### Finding the share of Se replaced by Te that gives InCuSeS (P1) the wanted lattice parameter b

The question was at which share of Se replaced by Te the lattice parameter b of InCuSeS (P1) comes to 6.8813 Å, within 0.0100 Å. I answered it by calculations with PBEsol in the unnamed plane-wave code. Please keep in mind that the runs are restricted to 0, 25, 50, 75 and 100 %.

The starting point was 75 %, where the result was 7.0530 Å.

Since the value was too high and the direction was not yet known, I made a second run at 25 %, obtaining 6.9444 Å.

This was a step in the right direction but not a sufficient one, so I went on to 0 %. It gave 6.8864 Å.

As this is within the tolerance, no further runs were needed. The search took three runs in total.

The following table summarises each run in turn, from first to last.

| share replaced (%) | b (Å) |
|---|---|
| 75 | 7.0530 |
| 25 | 6.9444 |
| 0 | 6.8864 |